Search over pressure for a target volume per atom of Ga2InAsP2 (P3m1)

Runs with PBEsol in VASP were carried out on Ga2InAsP2 (P3m1) to find the pressure that gives a volume per atom of 22.3 Å³, within 0.1 Å³. Calculations can be carried out only at the following settings: 0, 2, 4 and 6 GPa.

A first run was made at 0 GPa, giving 22.6 Å³. Because pressure lowers the volume per atom, a value that is too high indicates on which side the next setting should lie. The run is therefore made with 4 GPa. It gives 21.5 Å³. A linear estimate from the last two runs places the target near 1.1 GPa. The closest available setting is 2 GPa, where 22.1 Å³ was obtained. The target of 22.3 Å³ lies between the results for 0 GPa and 2 GPa, which are neighbouring settings, but neither result is within the tolerance. The closest result, 22.1 Å³, is obtained with 2 GPa. A straight line between the two results reaches the target at about 1.2 GPa.